Which of 10 crystals of space group P3m1 has an elastic constant C11 of 77.3 GPa within 3.0 GPa is determined by MACE-MPA-0+D3(BJ) calculations in MACE 0.3.16, one candidate at a time.

The table lists the formation energy of the candidates, taken from earlier calculations.

| candidate | formation energy (eV/atom) |
|---|---|
| In4TeSe2S | −0.447 |
| CdHgSeS | −0.415 |
| GaIn3Se4 | −0.515 |
| MgZnCd2O4 | −1.633 |
| Al2SeS | −0.766 |
| GaInSb2 | −0.066 |
| BaSiN2 | −0.349 |
| Hf2SeS3 | −1.619 |
| Hf3PtSe5S3 | −1.259 |
| In2SeS | −0.549 |

In crystals of space group P3m1, earlier results link a higher formation energy mostly to a lower elastic constant C11. This trend guides which candidate comes next.

The search begins with Hf3PtSe5S3, at 128.3 GPa. Since the value exceeds the target, BaSiN2 follows, with a higher formation energy (−0.349 eV/atom) and a result of 76.8 GPa. This lies within tolerance, so this crystal is the one sought.